### A target minimum direct gap among crystals that contain oxygen

The aim was to find, among 13 crystals that contain oxygen, one whose minimum direct gap is 1.369 eV to within 0.200 eV, calculating candidates one after another with PBEsol in GPAW 26.7.0. Before the calculations, the structures were relaxed with a different method, r2SCAN. The candidates and their known mean atomic mass are as follows.

| candidate | structure | mean atomic mass (u) |
|---|---|---|
| TiO2 | Pbca | 27 |
| Ba4PdO6 | R-3c | 68 |
| WO3 | Cmcm | 58 |
| ZrTiPb2O6 | R3m | 65 |
| HfGe3O8 | C2/m | 44 |
| NaHSO4 | P2_1/c | 17 |
| SnSiO4 | Pc | 35 |
| BaMgTe2O7 | Ama2 | 48 |
| MgHfO3 | R3c | 50 |
| ScAlBi2O6 | P4/mmm | 59 |
| ZrGeO4 | P4/nbm | 38 |
| NbBiO4 | P-1 | 61 |
| Ti2SnPb3O9 | Pm | 65 |

In earlier results for crystals that contain oxygen, the minimum direct gap was mostly smaller where the mean atomic mass was higher. The search uses this as a guide. The first candidate is NbBiO4, whose minimum direct gap comes out as 2.520 eV. Since the result is too high, we chose Ba4PdO6, whose mean atomic mass is higher at 68 u, and obtained 1.267 eV. With this the target of 1.369 eV is met within the tolerance, and this crystal is the answer.